### A crystal with the wanted density of states near the Fermi level among crystals that contain lanthanum

We looked for a crystal with a density of states near the Fermi level of 1.46 states/eV per atom, give or take 0.05 states/eV per atom, among 16 crystals that contain lanthanum. Candidates were calculated one by one with PBE in Quantum ESPRESSO 7.5.

Here is the mean nearest-neighbour distance for each candidate, taken from earlier calculations.

| candidate | structure | mean nearest-neighbour distance (Å) |
|---|---|---|
| LaNi2P2 | I4/mmm | 2.4700 |
| La2Ge | P6_3/mmc | 3.2117 |
| La3Y | P6_3/mmc | 3.6895 |
| La2VCrO6 | P4/mmm | 2.1075 |
| LaAl2Co | Cmmm | 2.6533 |
| La2VRuO6 | P4/mmm | 2.1062 |
| La2AlCo2As | P4mm | 2.6345 |
| LaSn2PbO6 | R32 | 2.2171 |
| La2MoSbSe2 | P-4m2 | 2.9554 |
| La3PbC | Pm-3m | 2.8405 |
| LaMgHg2 | Heusler | 3.2246 |
| La3ScIn2 | P-3m1 | 3.2973 |
| LaRu2P2 | I4/mmm | 2.5185 |
| LaCrSO2 | P4/mmm | 2.2304 |
| LaC2 | I4/mmm | 1.7443 |
| LaYNi2Se6 | P4/mmm | 2.5584 |

In earlier results for crystals that contain lanthanum, the ones with a larger mean nearest-neighbour distance have mostly had a higher density of states near the Fermi level too. We use this to pick the next candidate.

We start with La2AlCo2As, which gives 0.66 states/eV per atom.

Since that is too low, we pick La3ScIn2, whose mean nearest-neighbour distance is larger at 3.2973 Å. Its result is 1.47 states/eV per atom.

This is the crystal the search was after, found after two runs.